This section describes a search among 11 single layers for an effective electron mass of 0.614 mₑ, allowing 0.030 mₑ. Candidates are calculated one at a time with PBE in PySCF 2.15.1.

For each candidate, the band gap is already known from earlier calculations, and we list it below.

```
candidate,band gap (eV)
PbPS3,1.96
Mo4Te4SeS3,1.00
SiPS3,1.49
MoTeS,0.90
SnPS3,1.53
BiSb3S6,0.86
Mo2Te2SeS,1.09
BiSb3Te6,0.70
BiSb3Se6,0.59
MoTeSe,1.28
Mo4Te4Se3S,1.20
```

We know from earlier results that, within single layers, a larger band gap usually comes with a larger effective electron mass, and we let this guide the choice.

The first candidate is BiSb3S6. Its effective electron mass is 0.208 mₑ. This is too low, so the next candidate should have a larger band gap. We take MoTeSe, with a band gap of 1.28 eV, and obtain 0.629 mₑ. The result agrees with the target within the tolerance, so the search ends with this crystal.